The target is a uniaxial stress of -4.38 GPa for Y3Sc2InN6 (P2/m), within 0.40 GPa. To find the strain along [100] under uniaxial stress that gives it, runs with PET-OMat-S+D3(BJ) in UPET were made. For this search, the permitted settings are -1.5, -0.75, +0.75 and +1.5 % and no others.

The search begins at +1.5 %, which gives 4.01 GPa.

So far the value is too high. Since more stretching needs more tensile stress, the next setting lies on the side that corrects this, and +0.75 % gives 2.01 GPa.

Drawing a straight line through the last two results puts the target near -1.65 %, so the next run is at -1.5 %. It gives -4.26 GPa.

The target of -4.38 GPa is met within the tolerance, and no further runs are needed.

In the table that follows, each run is given in the order in which it was performed.

\begin{tabular}{lr}
\hline
strain (\%) & uniaxial stress (GPa) \\
\hline
1.5 & 4.01 \\
0.75 & 2.01 \\
-1.5 & -4.26 \\
\hline
\end{tabular}